Candidates from crystals that contain selenium with a required minimum direct gap

The question here is which of 13 crystals that contain selenium has a minimum direct gap of 1.061 eV, within 0.100 eV. The minimum direct gap is calculated one candidate at a time with r2SCAN in VASP 6.6.1. The following table lists the candidates together with their known mean atomic mass.

| candidate | mean atomic mass (u) |
|---|---|
| Mg3ZnCd2Se3S3 (Cm) | 58 |
| WSe3 (P4/ncc) | 105 |
| Ca3SiSe (P3m1) | 45 |
| Mg5Hg2Te6Se (Imm2) | 98 |
| NbCu3Se2S2 (Cmm2) | 63 |
| Na2AlBSe4 (I-4) | 50 |
| In2TeSe (Fmmm) | 109 |
| Mg4Te2SeS (P3m1) | 58 |
| Sr2CaSe3 (P-3m1) | 75 |
| Be4CdSe2S3 (R3m) | 40 |
| Cd4Te3Se (P-43m) | 114 |
| SiGeSn2Se4S4 (C2) | 65 |
| TlCu2BSe4 (I-4) | 82 |

In earlier results for crystals that contain selenium, crystals with a higher mean atomic mass were mostly found to have a smaller minimum direct gap. This is taken into account when selecting the next candidate.

The first candidate is Mg5Hg2Te6Se, and its minimum direct gap comes out as 1.645 eV. To bring the value down, we go to a higher mean atomic mass. The candidate Cd4Te3Se, at 114 u, gives 1.014 eV. This crystal therefore meets the requirement, which completes the search.